Which of 12 crystals of space group R3m that contain sulfur has a band gap of 0.90 eV, within 0.06 eV? We calculate the band gap one candidate at a time with PBEsol in VASP.

The table lists the known mean atomic mass of every candidate.

| candidate | mean atomic mass (u) |
|---|---|
| PtSn3SeS7 | 71.2 |
| Mg4Cd3Se3S4 | 57.1 |
| Hg4SnTeS4 | 117.7 |
| Zn4CdSe3S2 | 67.5 |
| Hg5TeSeS3 | 130.6 |
| Be3HgSe2S2 | 56.2 |
| MnZnSeS | 57.8 |
| Li3NbTe3S | 66.1 |
| ZnCd3Te3S | 102.2 |
| Cd2Hg5S7 | 103.7 |
| Sn4TeSeS6 | 72.8 |
| Zn7Se2S5 | 55.4 |

For crystals of space group R3m that contain sulfur, those with a higher mean atomic mass mostly have a smaller band gap. We use this to choose the next candidate.

The first candidate is MnZnSeS. Its band gap comes out as 0.00 eV. Since the result is too low, the next candidate has a lower mean atomic mass: Zn7Se2S5, at 55.4 u, giving 1.39 eV. This is too high, so we pick a crystal with a higher mean atomic mass: Mg4Cd3Se3S4, at 57.1 u. It gives 1.20 eV. The search ends without a match. The results so far and the search rule point to a mean atomic mass between 57.1 u and 57.8 u. No untried candidate lies in that range. The closest result was for Mg4Cd3Se3S4, at 1.20 eV.